The question is simple: for which biaxial strain in the (0001) plane does the volume per atom of HfWTe2S2 (P-6m2) come to 22.847 Å³, within a margin of 0.050 Å³? Calculations with rev-vdW-DF2 in Quantum ESPRESSO supply the answer. Only certain settings are open to the calculations here, namely -3, -2, -1 and 0 %.

The opening run is made at 0 % and returns 23.465 Å³. Because stretching a crystal usually gives it more volume, a value that is too high points towards −2 %. Running that setting yields 22.817 Å³. That lies within the tolerance, and no further runs are needed.